Which of 8 crystals that contain magnesium attains a minimum direct gap of 0.6 eV, within a tolerance of 0.1 eV? Candidates are calculated in turn, at the r2SCAN level in VASP. The calculations start from structures that had been relaxed with PBEsol.

The candidates, together with their mean atomic mass, already known, are set out below.

```
candidate          mean atomic mass (u)
MgSc4ZnO8 (F-43m)                  28.4
MgSiN2 (P3m1)                      20.1
KMgSb (P6_3mc)                     61.7
MgAl2S4 (Pnma)                     29.5
MgZnCd2O4 (Cm)                     47.3
MgAlGaO4 (R3m)                     26.4
Li6MgCl8 (Fm-3m)                   23.3
MgCd2Se3 (Immm)                    81.0
```

In earlier results for crystals that contain magnesium, the mean atomic masses and minimum direct gaps have mostly moved in opposite directions, a higher mean atomic mass usually meaning a smaller minimum direct gap. The selection follows this pattern.

For MgZnCd2O4, the first crystal calculated, the minimum direct gap is 0.9 eV. To lower the result, a candidate with a higher mean atomic mass is needed, and KMgSb (61.7 u) is calculated next, giving 1.0 eV. The result for KMgSb has moved away from the target, contrary to the rule of thumb, so the mean atomic mass is evidently not all that matters. The search continues nonetheless. Being too high, the result points towards a higher mean atomic mass. The choice falls on MgCd2Se3 (81.0 u), which gives 0.6 eV. The result agrees with the target of 0.6 eV to within the tolerance, so this crystal is the one required.